# Screening crystals that contain oxygen for a given band gap

Among 11 crystals that contain oxygen, I looked for one with a band gap of 6.3 eV (within 0.3 eV), calculating candidates one by one with B3LYP in the unnamed plane-wave code. For guidance, the table gives the known mean atomic mass of every candidate.

```
candidate,structure,mean atomic mass (u)
K2O,antifluorite,31.4
BaSnO3,cubic perovskite,60.8
CdAl2O4,spinel,32.9
BeO,wurtzite,12.5
TeO2,P2_12_12_1,53.2
TaO,P6/mmm,98.5
SiO2,P4_12_12,20.0
Na2O,antifluorite,20.7
BaZrO3,cubic perovskite,55.3
HfIn4SiO6,P312,63.5
ZnAl2O4,spinel,26.2
```

The choice of the next candidate is guided by earlier results for crystals that contain oxygen, in which a higher mean atomic mass mostly coincided with a smaller band gap.

The first candidate is HfIn4SiO6, with a calculated band gap of 0.9 eV.

Too low, so BeO was next, as its mean atomic mass of 12.5 u is lower. The result was 10.1 eV.

Draw a straight line through the last two points. It reaches the target at a mean atomic mass of roughly 33.6 u. CdAl2O4, at 32.9 u, is the closest match left. It gives 4.9 eV.

A linear estimate from the last two points places the target near a mean atomic mass of 27.4 u. The closest remaining candidate is ZnAl2O4, at 26.2 u, which yielded 6.3 eV.

This crystal is accordingly the one that was being looked for, and no further candidates need to be examined.